Search for the biaxial strain in the (110) plane that brings the mean nearest-neighbour distance of CdCu2GeTe4 (I-4) to 2.5947 Å, within 0.0010 Å. The values are calculated with PET-OMAD-S in UPET 0.3.1. The calculations can be done at -0.75, 0, +0.75 and +1.5 % and at no other setting.

First run: −0.75 %, giving 2.5801 Å.

Because stretching a crystal usually moves its atoms apart and the current value is too low, the next setting to try is +0.75 %. This yields 2.5951 Å.

That meets the tolerance, and the search stops after two runs.

By interpolation, the value would be exactly 2.5947 Å at about +0.710 %.